I looked for the biaxial strain in the (100) plane at which the strain normal to the plane of SiGe (Pmma) hits 1.188 % (tolerance 0.100 %), using PW91 in VASP. Runs are only available at -2.4, -1.2, +1.2 and +2.4 %.

A first run at +2.4 % gives -0.908 %.

So far the result is too low. Because a crystal that is stretched in a plane usually gets thinner across it, the setting moves to -1.2 %, which gives 0.564 %.

Drawing a straight line through the last two results gives about -2.7 %. At -2.4 %, the closest setting, the result is 1.208 %.

That meets the target of 1.188 % within the tolerance, so no further runs are needed.

All runs, in the order they were made:

```
strain (%)  normal strain (%)
2.4                    -0.908
-1.2                    0.564
-2.4                    1.208
```